Selection by density from crystals that contain sulfur

This entry searches 10 crystals that contain sulfur for a density of 8.05 g/cm³ within 0.10 g/cm³, calculating one candidate at a time by PBEsol in GPAW.

For every candidate I already have the mean atomic mass, as the following table shows.

```
candidate            mean atomic mass (u)
Al2Ag2SeS3 (C2)                     55.61
Ag6HS2Cl (C2)                       74.78
Sn5Te2Se2S (Imm2)                  103.88
Mn2SeS (C2/m)                       55.23
Pb2TeS (P4/nmm)                    143.51
ScTaGe2S6 (Fm-3m)                   56.35
Mn2Cu4PtSnS8 (Amm2)                 58.40
PbSnS2 (P4/mmm)                     97.51
NbPS (Immm)                         51.98
Sn4Te2SeS (C2/m)                   105.13
```

The choice is guided by a trend seen earlier for crystals that contain sulfur. Where the mean atomic mass is higher, the density is mostly higher as well.

For PbSnS2, the first candidate, the result is 6.57 g/cm³. That is too low, so I turn to a crystal with a higher mean atomic mass: Pb2TeS, whose mean atomic mass is 143.51 u. It gives 8.06 g/cm³. This is the crystal I was looking for.